The target is a density of 4.32 g/cm³ for SiO2 (rutile), within 0.01 g/cm³. To find the strain along [110] under uniaxial stress that gives it, runs with r2SCAN+rVV10 in VASP 6.6.1 were made. At present, runs can be set up at -2, -1, 0, +1 and +2 % only.

The first run, at 0 %, gives 4.29 g/cm³.
So far the value is too low. Since stretching a crystal usually lowers its density, the next setting lies on the side that corrects this, and -2 % gives 4.36 g/cm³.
A straight line through the last two runs reaches the target at about -0.9 %. The nearest available setting is -1 %, which gives 4.32 g/cm³.
With this, the search is complete after three runs.